Which of the crystals of three elements has the minimum optical phonon frequency we want?

The task is to find, among 10 crystals of three elements, a crystal whose minimum optical phonon frequency is 122.8 cm⁻¹ within 4.0 cm⁻¹. I run PBE in VASP 6.6.1 for one candidate after another.

The table below lists the volume per atom of each candidate, taken from earlier calculations.

```
candidate  structure  volume per atom (Å³)
Si2PbC3         Imm2                 12.72
MgInSn2      Heusler                 26.21
Mg3Te2Se        P3m1                 31.80
KNbSe2      P6_3/mmc                 23.26
Cd2TeSe          R3m                 32.97
Ag3Br2Cl       P-3m1                 23.91
HfPdSi          Pnma                 16.26
NaLuO2          R-3m                 13.57
CaPbSe2       P4/mmm                 28.44
ZrW2Mo          P2/m                 17.17
```

Earlier results for crystals of three elements show that those with a larger volume per atom mostly have a lower minimum optical phonon frequency. I use this to choose the next candidate. The first candidate is Cd2TeSe, and its minimum optical phonon frequency comes out as 32.0 cm⁻¹. I need a higher value, so I go to a crystal with a smaller volume per atom. For HfPdSi, with 16.26 Å³, I get 91.2 cm⁻¹. This is too low, so I take a crystal with a smaller volume per atom next: Si2PbC3, whose volume per atom is 12.72 Å³. It gives 152.7 cm⁻¹. From a linear estimate through the last two results, I expect the target near a volume per atom of 14.44 Å³. The closest remaining candidate is NaLuO2, at 13.57 Å³. It yields 124.0 cm⁻¹. With this result I have found the crystal I was looking for.